**Screening zirconium-doped crystals for a target change in volume per atom**

This search looks for a crystal with a change in volume per atom of 0.796 %, within 0.100 %, among 13 zirconium-doped crystals. Each candidate is calculated separately with PET-OMat-S as implemented in UPET.

Values of distance to the site's neighbours for the candidates, as obtained in earlier calculations, are collected below.

\begin{tabular}{lrrr}
\hline
candidate & crystal structure & defect & mean distance to neighbours (Å) \\
\hline
Ti2WMoSi4 & Pmm2 & Zr-doped, cell of 32 atoms & 2.8484 \\
SrPt2 & cubic Laves & Zr-doped, cell of 24 atoms & 3.2246 \\
Ta2O5 & Cmmm & Zr-doped, cell of 28 atoms & 2.0934 \\
Hf3Si2 & P4/mbm & Zr-doped, cell of 30 atoms & 2.7887 \\
LiTaO3 & R3c & Zr-doped, cell of 40 atoms & 2.0896 \\
TiSnS4 & Imma & Zr-doped, cell of 36 atoms & 2.5686 \\
TiNbH4 & R-3m & Zr-doped, cell of 24 atoms & 2.0439 \\
LiNbZnO4 & P4\_322 & Zr-doped, cell of 28 atoms & 2.1121 \\
SrAl4 & I4/mmm & Zr-doped, cell of 25 atoms & 3.4166 \\
Ti3Ta3Al2C4 & P-3m1 & Zr-doped, cell of 48 atoms & 2.2927 \\
Hf3Ge2 & P4/mbm & Zr-doped, cell of 30 atoms & 2.8065 \\
Li2TaNbO6 & R-3 & Zr-doped, cell of 40 atoms & 2.0909 \\
BaTiO3 & Amm2 & Zr-doped, +0.5\% biaxial strain in the (001) plane, cell of 30 atoms & 2.0633 \\
\hline
\end{tabular}

The selection relies on a trend seen in earlier results for zirconium-doped crystals: a larger distance to the site's neighbours mostly accompanies a smaller change in volume per atom. The search begins with Zr-doped Hf3Si2, which gives 0.209 %. This is below the target, so a crystal with a smaller distance to the site's neighbours is taken next: Zr-doped Ti3Ta3Al2C4, with a distance to the site's neighbours of 2.2927 Å. It gives 0.693 %. The last two results, taken on a straight line, reach the target at a distance to the site's neighbours of approximately 2.1871 Å. The candidate closest to this value is Zr-doped LiNbZnO4 (2.1121 Å), for which the result is 1.392 %. The distance to the site's neighbours of the wanted crystal is expected to lie between 2.1121 Å and 2.2927 Å, according to the results to date and the rule that guided the search. No untried candidate falls within these bounds, so the search ends here. The closest value, 0.693 %, was obtained for Zr-doped Ti3Ta3Al2C4.